Crystals that contain gallium screened for minimum direct gap

The task is to identify which of 14 crystals that contain gallium has a minimum direct gap within 0.080 eV of 2.437 eV, calculating the minimum direct gap with PBEsol in VASP for one candidate at a time. Earlier calculations already provide the volume per atom for each candidate. These values are:

```json
[
  {"candidate": "Ga2In2SiO8", "structure": "C2/m", "volume per atom (Å³)": 12.1},
  {"candidate": "Sc6GaN7", "structure": "Immm", "volume per atom (Å³)": 11.0},
  {"candidate": "GaInTeS", "structure": "Pmn2_1", "volume per atom (Å³)": 25.1},
  {"candidate": "Sc6AlGaN8", "structure": "P3m1", "volume per atom (Å³)": 12.5},
  {"candidate": "ScGaIn4N6", "structure": "C2/m", "volume per atom (Å³)": 11.9},
  {"candidate": "Ga2InBN4", "structure": "Pm", "volume per atom (Å³)": 10.8},
  {"candidate": "YAl2Ga4InN8", "structure": "Pm", "volume per atom (Å³)": 12.4},
  {"candidate": "AlGa2N3", "structure": "Imm2", "volume per atom (Å³)": 11.1},
  {"candidate": "Sc2AlGaSe6", "structure": "R3", "volume per atom (Å³)": 22.3},
  {"candidate": "AlGa2In2As5", "structure": "Cm", "volume per atom (Å³)": 24.8},
  {"candidate": "Ca2GaCuTe4", "structure": "I-42m", "volume per atom (Å³)": 34.0},
  {"candidate": "Ga2O3", "structure": "C2/m", "volume per atom (Å³)": 10.6},
  {"candidate": "GaAlN2", "structure": "Pmmn", "volume per atom (Å³)": 8.9},
  {"candidate": "Y2GaInN4", "structure": "P2/m", "volume per atom (Å³)": 12.6}
]
```

Earlier results show a trend for crystals that contain gallium. Those whose volume per atom is larger mostly have a smaller minimum direct gap, and this guides the selection.

1. We start with Sc6AlGaN8: 1.119 eV.
2. The result falls short of the target. Moving to a smaller volume per atom, we take GaAlN2 (8.9 Å³), which gives 2.393 eV.

The calculation for GaAlN2 gives 2.393 eV, which meets the target. In total, two runs were needed.